FeCoNi2B2 (Fmm2): adjusting the strain along [010] under uniaxial stress to reach a set volume per atom

Using SevenNet and SevenNet-l3i5, we search for the strain along [010] under uniaxial stress at which FeCoNi2B2 (Fmm2) reaches a volume per atom of 8.796 Å³ within 0.008 Å³. Calculations are available only at the following settings: -2.4, -1.2, 0, +1.2 and +2.4 %.

The first run, at 0 %, gives 8.835 Å³.

So far the result is too high. We know that stretching a crystal usually gives it more volume. Following that, the next run uses -1.2 % and yields 8.797 Å³. Since this result is within the tolerance of the target, no further run is needed.